# The ionisation energy of films with (100) faces and the search for a target value

Among 12 films with (100) faces, we look for one whose ionisation energy comes to 6.79 eV, with a tolerance of 0.20 eV. We compute the ionisation energy candidate by candidate, using PBEsol in Quantum ESPRESSO 7.5. The table below lists the band gap for each candidate, taken from earlier calculations.

```
candidate        crystal structure                     film  band gap (eV)
HfTiO4(100)                      –    8 Å, O at the surface           3.06
Al2InSbAs2(100)               Imm2                    8.4 Å           0.89
BaSrTiO4(100)                 I4mm                    9.8 Å           1.71
AlNO4(100)                    P2_1                    7.8 Å           2.24
CaCdF4(100)                   C2/m                   12.5 Å           4.33
AlGaO3(100)                      –  12 Å, Al at the surface           3.13
MgHg2Te2S(100)                Imm2                    4.5 Å           1.02
GaNO4(100)                     I-4                    6.8 Å           2.46
Si2GeC(100)                 Pmn2_1                    6.8 Å           0.33
Ba2CaB2O6(100)                C2/m                    8.4 Å           3.08
SrLaGaO4(100)                 I4mm                    5.8 Å           2.24
RbAuO2(100)                   Cmcm                   11.8 Å           0.95
```

For films with (100) faces, earlier results link a larger band gap to a higher ionisation energy in most cases, and this guides the choice. The search opens with Ba2CaB2O6(100), which gives 4.21 eV. This is below the target, so we pick a crystal with a larger band gap next: CaCdF4(100), with a band gap of 4.33 eV. It gives 8.05 eV. This is above the target, so we pick a crystal with a smaller band gap next: AlGaO3(100), with a band gap of 3.13 eV. It gives 6.83 eV. This matches 6.79 eV within the tolerance, so the search ends here after three runs.